# Search for the share of Pd replaced by Ir that gives Pd (fcc) a target transverse speed of sound

The share of Pd replaced by Ir is to be found at which Pd (fcc) has a transverse speed of sound of 2.68 km/s, within 0.04 km/s. Calculations are done with PBEsol in VASP 6.6.1. No settings other than 0, 25, 50, 75 and 100 % are available for runs.

A first run at 100 % gives 3.27 km/s. The result from the first run, made at one end of the settings, is too high. The search is thus confined to one side, and 75 % follows. The value obtained is 2.84 km/s. Progress was made in the right direction, but more is needed. A run at 25 % gives 2.56 km/s. A linear estimate from the last two runs puts the target near 46 %. The closest setting available is 50 %, which gives 2.77 km/s. 25 % and 50 % are neighbouring settings. The target of 2.68 km/s lies between their results, but neither is within the tolerance. The closest is 50 %, with 2.77 km/s. Linear interpolation between the two results puts the target at about 39 %.

All runs described above are listed below in the order in which they were made.

\begin{tabular}{lr}
\hline
share replaced (\%) & transverse speed of sound (km/s) \\
\hline
100 & 3.27 \\
75 & 2.84 \\
25 & 2.56 \\
50 & 2.77 \\
\hline
\end{tabular}